## Selecting one of the crystals that contain hafnium by its density of states near the Fermi level

Calculations with rev-vdW-DF2 in Quantum ESPRESSO 7.5 search 9 crystals that contain hafnium for a density of states near the Fermi level of 0.29 states/eV per atom, within 0.01 states/eV per atom. One candidate is calculated at a time. Structure relaxation was done earlier, with r2SCAN.

The mean atomic mass of each candidate is already known. It is listed below.

```
candidate    structure  mean atomic mass (u)
HfTiNb2N4         P2/m                  58.5
HfTiCN              Cm                  63.1
Hf3Nb2N5          C2/m                  79.1
HfRu         CsCl type                 139.8
Hf2Si3Ge3C2        R3m                  68.3
ZrHfCN              Cm                  73.9
Hf3Ta2N5          C2/m                  96.7
Zr3HfN4           C2/m                  63.5
HfSi              Pnma                 103.3
```

Earlier results for crystals that contain hafnium suggest a rule. A higher mean atomic mass mostly comes with a lower density of states near the Fermi level. Candidates were chosen with this in mind.

First, Hf2Si3Ge3C2 is tried. It gives a density of states near the Fermi level of 0.51 states/eV per atom.

This is too high. A crystal with a higher mean atomic mass is next. This is HfSi, with a mean atomic mass of 103.3 u. It gives 0.23 states/eV per atom.

A straight line through the two latest results points to a mean atomic mass near 95.8 u. Hf3Ta2N5 has a mean atomic mass of 96.7 u, the closest among those left. The result is 0.30 states/eV per atom.

This crystal is the one sought. The search needed three runs in total.